## Matching a prescribed effective hole mass within a set of crystals of three elements

This section seeks, among 14 crystals of three elements, one whose effective hole mass is 6.45 mₑ within 0.10 mₑ. Each candidate is calculated in turn with rSCAN in VASP. Earlier calculations give the band gap of each candidate, as listed below.

| candidate | band gap (eV) |
|---|---|
| GaAlSb2 (P-4m2) | 0.70 |
| LiBiO3 (R-3) | 1.61 |
| SrIn2Se4 (Cccm) | 2.20 |
| ScInN2 (P-4m2) | 1.64 |
| SrHfO3 (I4/mcm) | 4.66 |
| CdSnP2 (P-4m2) | 0.30 |
| KClO3 (P2_1/m) | 6.03 |
| HfGeO4 (I-4m2) | 3.66 |
| AlGa2As3 (Imm2) | 1.40 |
| MgSiP2 (I-42d) | 1.61 |
| AlBiO3 (R3m) | 0.81 |
| ZrHfO4 (R-3m) | 3.96 |
| K2PtCl6 (P4/mnc) | 2.03 |
| Al4Sb3As (P-43m) | 1.09 |

The choice of the next candidate draws on earlier results for crystals of three elements: there, a larger band gap mostly accompanies a larger effective hole mass. With SrHfO3 as the first candidate, the result is 2.17 mₑ. The result is too low, so the next candidate should have a larger band gap: KClO3, at 6.03 eV, which gives 6.50 mₑ. With this result inside the tolerance, the search among crystals ends after two runs.